# Biaxial strain in the (001) plane needed for a given volume per atom in V2Al (P4_2/mnm)

For V2Al (P4_2/mnm), the biaxial strain in the (001) plane is sought at which the volume per atom comes to 13.588 Å³ (within 0.030 Å³). The runs use PBE in the unnamed code. Runs are possible only at the following settings: -3.6, -2.4, -1.2 and 0 %.

Starting at 0 %, the result is 13.984 Å³.

The result so far is too high. As stretching a crystal usually gives it more volume, the search moves to −1.2 %, which yields 13.779 Å³.

A linear estimate from the last two runs gives about −2.3 %. The next run uses the nearest setting, −2.4 %, and gives 13.582 Å³.

The result is close enough to 13.588 Å³, and the search is complete after three runs.

Every run made so far is collected below, earliest first.

\begin{tabular}{lr}
\hline
strain (\%) & volume per atom (Å³) \\
\hline
0 & 13.984 \\
-1.2 & 13.779 \\
-2.4 & 13.582 \\
\hline
\end{tabular}